### Progress on finding the biaxial strain in the (0001) plane that gives HfCu2P2 (P-3m1) the wanted volume per atom

Our aim was to locate the biaxial strain in the (0001) plane at which HfCu2P2 (P-3m1) has a volume per atom of 14.73 Å³, allowing a deviation of 0.02 Å³, and we did this through a series of PBEsol calculations in SIESTA 5.4.2. Our runs are restricted to -1.5, -1, -0.5 and 0 %, which means any answer must come from among these points.

We began at 0 % and obtained 14.97 Å³. The value obtained so far was too high, and since stretching a crystal usually gives it more volume, the search moved to -1 %, which gave 14.79 Å³.

Following a straight line through the previous two results, we expected to meet the target at about -1.33 %. The closest available setting, -1.5 %, gave 14.70 Å³. With the neighbouring settings -1.5 % and -1 % bracketing the target of 14.73 Å³ but neither result within the tolerance, the search concluded without success. Of the two, -1.5 % came nearest, at 14.70 Å³. Linear interpolation between them gives an estimate of about -1.33 %.